## The biaxial strain in the (001) plane at which MgO (rock salt) attains a specified band gap

For MgO (rock salt), the question is which biaxial strain in the (001) plane yields a band gap of 4.33 eV, within 0.02 eV. The answer is sought through PBE calculations performed with Elk 10.4.9. Only the settings -1.2, 0, +1.2 and +2.4 % are accessible to the calculations.

Starting at 0 %, the value obtained is 4.50 eV. The first value lies above the target. To determine which way to proceed, a second calculation is made at +1.2 %, giving 4.34 eV. With this result inside the tolerance, the search stops.